The question here is which of 12 crystals of space group P6_3/mmc has a longitudinal speed of sound of 7.5 km/s, within 0.2 km/s. The longitudinal speed of sound is calculated one candidate at a time with PBE in VASP 6.6.1.

Previous calculations have established the volume per atom of each candidate. These values are collected here.

| candidate | volume per atom (Å³) |
|---|---|
| SrGa2P2 | 22.902 |
| TaMoN2 | 10.544 |
| Li3As | 16.062 |
| KLiS | 23.253 |
| K3As | 38.658 |
| NaLiS | 18.046 |
| Na3As | 25.399 |
| CsHgSb | 42.407 |
| MgGa2P2 | 19.692 |
| BaLiPdH3 | 14.968 |
| AlInO3 | 11.250 |
| CsLiS | 28.256 |

The choice of candidates is guided by earlier results for crystals of space group P6_3/mmc, in which a larger volume per atom mostly came with a lower longitudinal speed of sound. Starting with Li3As, we obtain a longitudinal speed of sound of 5.5 km/s. That is below the target, so we choose AlInO3, whose volume per atom of 11.250 Å³ is smaller. It gives 7.3 km/s. This is the crystal that was looked for, so the search ends here.